Biaxial strain in the (100) plane needed for a given volume per atom in TiCoMo (Ima2)

This search varies the biaxial strain in the (100) plane for TiCoMo (Ima2). The target is a volume per atom of 13.856 Å³, give or take 0.030 Å³. The calculations use PBEsol in VASP. We can run at -1.2, 0, +1.2 and +2.4 %. No other settings are possible.

At 0 %, the first run yields 13.689 Å³. The value so far is too low. We know that stretching a crystal usually gives it more volume. This points to +2.4 % as the next setting. It gives 14.060 Å³. The last two runs, joined by a straight line, hit the target near +1.1 %. The closest available setting is +1.2 %, which gives 13.877 Å³. This result meets the target. The search stops after three runs.

All runs described above are listed here in order.

```
strain (%)  volume per atom (Å³)
0                         13.689
2.4                       14.060
1.2                       13.877
```